Among 9 crystals that contain lanthanum, a net spin moment per atom of 0.65 μB, within 0.01 μB, is sought. Each candidate is calculated in turn with vdW-DF-cx in SIESTA. The structures used here were relaxed with PBE in advance.

The table gives the density of states near the Fermi level of every candidate from earlier calculations.

| candidate | DOS within 0.2 eV of the Fermi level (states/eV per atom) |
|---|---|
| LaMnO3 (cubic perovskite) | 0.235 |
| LaCrGe3 (P6_3/mmc) | 0.389 |
| La2MnFeO6 (P4/mmm) | 0.308 |
| La2VFeO6 (P4/mmm) | 0.423 |
| La2VMnO6 (P4/mmm) | 0.425 |
| La2VRuO6 (P4/mmm) | 0.488 |
| La2FeCoO6 (P4/mmm) | 0.565 |
| La2VCrO6 (P4/mmm) | 0.363 |
| La2CrFeO6 (P4/mmm) | 0.435 |

Within crystals that contain lanthanum, earlier results show density of states near the Fermi level and net spin moment per atom mostly moving in opposite directions, a higher density of states near the Fermi level with a smaller net spin moment per atom. This guides the search.

1. For La2VCrO6, the first candidate, the net spin moment per atom is 0.46 μB.
2. The result lies below the target, so LaMnO3 is tried next, as its density of states near the Fermi level is lower (0.235 states/eV per atom). It gives 0.72 μB.
3. The last two results, joined by a straight line, suggest a density of states near the Fermi level of about 0.269 states/eV per atom. The nearest candidate still available is La2MnFeO6 at 0.308 states/eV per atom. It gives 0.64 μB.

This is within the tolerance, and the search stops at this crystal after three runs.